Using PBE in the unnamed plane-wave code, we search for the biaxial strain in the (001) plane at which the volume per atom of Al3Cu4PtRu4 (Cm) equals 13.66 Å³ within 0.02 Å³. Calculations can be run at -2, -1, 0, +1 and +2 % and at no other settings.

The first run, at 0 %, gives 13.53 Å³. The value so far is too low. Since stretching a crystal usually gives it more volume, the next run used +1 %, which gave 13.65 Å³. The result meets the target of 13.66 Å³ within tolerance, and the search is complete.